The question here is at which pressure the mean nearest-neighbour distance of Cs2AgSbCl6 (Fm-3m) reaches 2.7189 Å, within 0.0070 Å. We'll answer it with PBEsol calculations in VASP. Keep in mind that the choices are 0, 2, 4 and 6 GPa. We can't do a run at any other setting.

At 0 GPa, the result is 2.8587 Å. We know that pressure usually brings the atoms closer together. With the current value too high, the sensible next step is 4 GPa, and that gives 2.7556 Å.

A linear estimate based on the last two runs says about 5.4 GPa. The nearest setting we have is 6 GPa, giving 2.7193 Å. 6 GPa works, giving 2.7193 Å. We needed three runs to get there.

Here is the whole sequence of runs, first to last.

```
pressure (GPa)  mean nearest-neighbour distance (Å)
0                                            2.8587
4                                            2.7556
6                                            2.7193
```